**Search for a target transverse speed of sound among crystals of three elements**

The search seeks, among 11 crystals of three elements, one with a transverse speed of sound of 3.1 km/s to within 0.1 km/s, calculating each candidate in turn with PBEsol in the unnamed code. The mean atomic mass of each candidate is already known:

| candidate | structure | mean atomic mass (u) |
|---|---|---|
| Ga6SbAs5 | P3m1 | 76 |
| NbCu2Ir | P4/mmm | 103 |
| BeCd4Se5 | I-4 | 85 |
| AlGaRu2 | P4/mmm | 75 |
| Si2Ge3Sn | P3m1 | 65 |
| TiAl2Cu | P-6m2 | 41 |
| TiIr2Mo5 | P-4m2 | 114 |
| Ga2CdO4 | I-4 | 45 |
| V3MoN4 | P-6m2 | 38 |
| Mo3As2P | P-62c | 78 |
| HfTaC | R3m | 124 |

Earlier results for crystals of three elements show that those with a higher mean atomic mass mostly have a lower transverse speed of sound, which guides the choice of candidates. BeCd4Se5 is taken first and gives 1.9 km/s. Since the value is too low, Si2Ge3Sn follows, with its lower mean atomic mass of 65 u. The result is 3.1 km/s. This meets the target of 3.1 km/s within the tolerance, so the crystal is the one looked for.